Candidates: 12 crystals of space group Cm. Target: a minimum direct gap of 1.298 eV, within 0.100 eV. Method PBE, code VASP 6.6.1, one candidate per run. The table lists the volume per atom of every candidate, taken from earlier calculations.

```
candidate	volume per atom (Å³)
Al6Sb3AsP2	25.62
YAl4GaN6	11.95
HfTiSi8C10	11.26
Al2GaP3	20.87
Al2Ga3SbN6	12.33
SbAs3Te5Se	30.05
Zn4Se3S	22.74
Ta3NbN4O4	13.73
La2LuY3O9	14.81
ZnBe3TeSe2S	19.39
HfSnC2	16.23
Al5In2As6P	24.67
```

Among crystals of space group Cm, a larger volume per atom mostly goes with a smaller minimum direct gap, according to earlier results. The search uses this.

Starting with Al2GaP3 gives a minimum direct gap of 1.726 eV. To bring the value down, Zn4Se3S is taken next, with a larger volume per atom of 22.74 Å³. It gives 1.298 eV. This crystal meets the criterion, so no further candidates are checked.